**Searching among films with (001) faces that contain palladium for a given density of states near the Fermi level**

Our task is to find, among 12 films with (001) faces that contain palladium, a crystal whose density of states near the Fermi level is 1.16 states/eV per atom, within 0.03 states/eV per atom. Each candidate is calculated in turn with PBEsol, using the unnamed code.

Earlier calculations have already provided the mean nearest-neighbour distance for all candidates. They are collected in the following table.

```
candidate        crystal structure                     film  mean nearest-neighbour distance (Å)
Ni2PdSi3(001)                    –   8 Å, Pd at the surface                                2.282
Ti2PdSi2Ge(001)                  –   9 Å, Pd at the surface                                2.541
PdSi(001)                     Pnma                   12.2 Å                                2.418
Ni4PdSi5(001)                    –  14 Å, Pd at the surface                                2.274
Mn4Fe9Pd2(001)                   –  13 Å, Pd at the surface                                2.414
Cu3Pd(001)                       –  14 Å, Pd at the surface                                2.516
AlInPd16(001)                    –   8 Å, In at the surface                                2.686
Co2PdRuSi4(001)                  –   9 Å, Pd at the surface                                2.339
PdPtSiGe(001)               P2_1/m                   12.2 Å                                2.429
NiPd2RuGe2(001)              P-4m2                   12.8 Å                                2.467
AlPd8(001)                  I4/mmm                    7.7 Å                                2.633
NiPdSiGe(001)               P2_1/m                   18.0 Å                                2.344
```

To choose the next candidate, we use a trend seen in earlier results for films with (001) faces that contain palladium: where the mean nearest-neighbour distance is larger, the density of states near the Fermi level is mostly higher as well. We begin with Cu3Pd(001), for which the calculation gives 0.46 states/eV per atom. This is too low, so we turn to a crystal with a larger mean nearest-neighbour distance: AlPd8(001), whose mean nearest-neighbour distance is 2.633 Å. It gives 1.18 states/eV per atom. That is close enough to the target of 1.16 states/eV per atom, so this crystal is our answer.